**Which of the crystals of space group I4/mmm has the wanted formation energy**

Candidates are 13 crystals of space group I4/mmm. Want formation energy at −0.846 eV/atom, within 0.090 eV/atom. r2SCAN in the unnamed code, one at a time. Below is the mean nearest-neighbour distance for every candidate, taken from earlier calculations.

```
candidate	mean nearest-neighbour distance (Å)
LiAu2Sb2	2.93
LiAu2As2	2.69
TiAl2Mo	2.73
V2O5	1.77
Zn2Ni5Cu	2.49
LiAu2P2	2.52
MgIn3	3.22
HfNb2N3	2.18
Cd4Ni	2.63
La2NiO4	2.13
YRh2Si2	2.53
V3Ni2	2.50
Sb2SeO2	2.44
```

We pick using a trend seen before in crystals of space group I4/mmm. Those with a larger mean nearest-neighbour distance mostly have a higher formation energy. The trend is not assumed beyond crystals of space group I4/mmm.

1. Began with LiAu2Sb2, which gives −0.080 eV/atom.
2. Over target, so smaller mean nearest-neighbour distance next. Candidate Cd4Ni, mean nearest-neighbour distance 2.63 Å. Result: 0.137 eV/atom.
3. Cd4Ni breaks the trend. Cannot rely on mean nearest-neighbour distance alone. Search goes on. Over target, so smaller mean nearest-neighbour distance next. Candidate HfNb2N3, mean nearest-neighbour distance 2.18 Å. Result: −1.412 eV/atom.
4. From the last two results, a straight line points to a mean nearest-neighbour distance of about 2.34 Å. Ran Sb2SeO2 (2.44 Å): −0.871 eV/atom.

So this crystal meets the target of −0.846 eV/atom. Search finished after four runs.